# The effective hole mass of crystals of three elements and the choice of one crystal to match a target

We searched among 13 crystals of three elements for one with an effective hole mass of 1.4 mₑ, within 0.1 mₑ, calculating the effective hole mass of one candidate at a time with LAK in VASP 6.6.1. The calculations started from structures that had been relaxed with r2SCAN.

The table below lists the band gap of each candidate, taken from earlier calculations.

```
candidate,structure,band gap (eV)
AlIn5As6,Cm,0.87
InAlN2,Cm,1.92
ScB4N5,R3m,1.71
MgHg3S4,Pm,0.85
YScN2,P4/nmm,0.66
ZrP2S6,Fdd2,2.57
Si5Ge6Sn,Cm,0.77
Si5GeP8,Cc,1.07
ScAlO3,Cm,3.74
TlAg3Se2,C2/m,0.91
Zn2CdS3,Cmc2_1,2.70
Nb8Ag2O21,C2/m,2.11
SiGeO4,P312,4.95
```

Earlier data on crystals of three elements showed a larger band gap mostly paired with a larger effective hole mass. The next candidate was chosen with this in mind.

The search started with MgHg3S4. Its effective hole mass was 0.3 mₑ. The last value fell short of the target, so ZrP2S6, with its larger band gap of 2.57 eV, was calculated next, giving 1.6 mₑ. Drawing a straight line through the last two results, we estimated that the target lay at a band gap of about 2.31 eV. The closest remaining candidate was Nb8Ag2O21 (2.11 eV), which gave 2.7 mₑ. The rule of thumb failed for Nb8Ag2O21, whose result moved away from the target. Since band gap evidently did not settle the matter alone, we carried on. Since the last result was too high, a candidate with a smaller band gap was taken. For TlAg3Se2 (0.91 eV), 0.4 mₑ was obtained. Treating the last two results as lying on a straight line suggested a band gap of about 1.43 eV, so ScB4N5, with 1.71 eV, was calculated next, yielding 0.7 mₑ. Since the value was below the target, the search moved to a larger band gap with InAlN2, at 1.92 eV, which gave 1.5 mₑ. This crystal fell within the tolerance, so the search was complete after six runs.